At which strain along [001] under uniaxial stress does the volume per atom of TiPdSi2 (Pmc2_1) come to 14.924 Å³, within 0.009 Å³? We answered this with PBE calculations in the unnamed plane-wave code. Only -3.6, -2.4, -1.2 and 0 % are available as settings for the runs.

Starting at −2.4 %, we obtain 14.863 Å³. It is known that stretching a crystal usually gives it more volume. The result so far was too low, so the next setting was 0 %. This gave 14.988 Å³.

A straight line through the last two runs reaches the target at about −1.2 %. The nearest available setting is −1.2 %, which gives 14.925 Å³. This is within the tolerance, and the search ends.